The aim is the pressure at which the Drude plasma energy of Pd (fcc) comes to 7.73 eV, within 0.01 eV. The runs use PBEsol in ABINIT. The accessible settings are limited to 0, 2.5, 5 and 7.5 GPa.

A first calculation at 0 GPa returns 7.46 eV. Starting from an end of the range gave a value that was too low. All remaining settings lie on one side, and 2.5 GPa is next. The result is 7.55 eV.

Drawing a straight line through the last two points puts the target near 7.5 GPa. At 7.5 GPa, the nearest available setting, the value is 7.73 eV. This matches the target within the tolerance. The search ends here, after three runs.